Target for this search: a band gap of 6.662 eV, within 0.300 eV, among 14 crystals that contain sodium. Candidates are calculated in turn with r2SCAN in the unnamed plane-wave code.

Earlier calculations already provide mean nearest-neighbour distance for all candidates, summarised in this table.

| candidate | structure | mean nearest-neighbour distance (Å) |
|---|---|---|
| Na3Ag2Cl5 | Immm | 2.784 |
| Na2Ga | I4/mcm | 3.015 |
| NaLiTe2 | P3m1 | 2.969 |
| Na4Mg2CS2 | P4/mmm | 2.591 |
| NaSc2CuTe4 | P4/mmm | 2.921 |
| NaHgP | P4/nmm | 2.804 |
| Cs2NaInF6 | Fm-3m | 2.329 |
| K2NaAlF6 | Fm-3m | 2.065 |
| NaS | P-62m | 2.503 |
| Na3As | P6_3/mmc | 2.940 |
| NaSc2AgTe2Se2 | P4/mmm | 2.856 |
| NaBi2 | cubic Laves | 3.507 |
| NaBiS2 | R-3m | 2.859 |
| NaLi2Rh3O6 | C2/m | 2.083 |

Guiding the choice is a rule from earlier results for crystals that contain sodium: as mean nearest-neighbour distance rises, band gap mostly falls.

For the first candidate, NaLiTe2, the band gap comes out at 0.326 eV.

Since the result is too low, K2NaAlF6 is chosen next for its smaller mean nearest-neighbour distance of 2.065 Å, and it gives 8.190 eV.

Next, Cs2NaInF6 is chosen, since its mean nearest-neighbour distance of 2.329 Å lies nearest to the 2.241 Å given by a straight line through the last two results. It gives 6.510 eV.

That matches 6.662 eV closely enough, so the search stops after three runs.